This section looks for one among 12 crystals with the Heusler structure with a transverse speed of sound of 3.4 km/s, within 0.1 km/s. Candidates are calculated one at a time with HSE06 in the unnamed code. For each candidate, the mean nearest-neighbour distance is already known from earlier calculations. The following table gives these values.

```json
[
  {"candidate": "Al2CoNi", "mean nearest-neighbour distance (Å)": 2.49},
  {"candidate": "Ta2IrW", "mean nearest-neighbour distance (Å)": 2.77},
  {"candidate": "FeCo2Ge", "mean nearest-neighbour distance (Å)": 2.48},
  {"candidate": "Al2NiAg", "mean nearest-neighbour distance (Å)": 2.63},
  {"candidate": "MgScCu2", "mean nearest-neighbour distance (Å)": 2.78},
  {"candidate": "TaW2Mo", "mean nearest-neighbour distance (Å)": 2.76},
  {"candidate": "V2CrFe", "mean nearest-neighbour distance (Å)": 2.47},
  {"candidate": "FeCo2Pb", "mean nearest-neighbour distance (Å)": 2.66},
  {"candidate": "V2FeW", "mean nearest-neighbour distance (Å)": 2.56},
  {"candidate": "TiTaW2", "mean nearest-neighbour distance (Å)": 2.77},
  {"candidate": "V2FeMo", "mean nearest-neighbour distance (Å)": 2.55},
  {"candidate": "LiIr2Si", "mean nearest-neighbour distance (Å)": 2.49}
]
```

For crystals with the Heusler structure, a larger mean nearest-neighbour distance mostly goes with a lower transverse speed of sound. The search uses this as a guide.

1. The search begins with Ta2IrW, which gives 2.7 km/s.
2. This falls short of the target. The next crystal, Al2NiAg, has a smaller mean nearest-neighbour distance of 2.63 Å. Its result is 2.6 km/s.
3. Against the rule of thumb, Al2NiAg moved the result away from the target. So the mean nearest-neighbour distance is only a rough guide. The search goes on. Since the value lies below the target, LiIr2Si is chosen for its smaller mean nearest-neighbour distance of 2.49 Å. Its result is 3.2 km/s.
4. The result is too low. The next candidate is V2CrFe, with a smaller mean nearest-neighbour distance of 2.47 Å. It gives 4.4 km/s.
5. This lies above the target. A crystal with a larger mean nearest-neighbour distance is tried next: FeCo2Ge, at 2.48 Å. The result is 3.5 km/s.

The value is close enough to 3.4 km/s. This crystal is therefore the answer.